Which of 10 crystals of three elements has a minimum direct gap of 0.5 eV, within 0.1 eV? The minimum direct gap is calculated with LDA in GPAW for one candidate at a time. The structures used here had been relaxed beforehand with r2SCAN. Listed below is the mean atomic mass of every candidate, which is known in advance.

```
candidate	mean atomic mass (u)
SbNO (Cc)	50.6
InAsS4 (I-4)	53.0
LaAlO3 (cubic perovskite)	42.8
Sc5InN6 (P-6m2)	35.3
TaAlO4 (I4_1md)	45.3
Al3Sb2As (Imm2)	66.6
SrGa2Te4 (Cccm)	105.4
ZnGa2O4 (spinel)	38.4
Sc5GaN6 (Amm2)	31.5
Ga3InP4 (I-42m)	56.0
```

Among crystals of three elements, a higher mean atomic mass has mostly gone with a smaller minimum direct gap in earlier results, and this guides the search.

Calculated first, ZnGa2O4 gives 2.7 eV. Too high a result calls for a higher mean atomic mass, and SrGa2Te4, with 105.4 u, gives 0.5 eV. The crystal thus meets the target within the tolerance, and the search ended.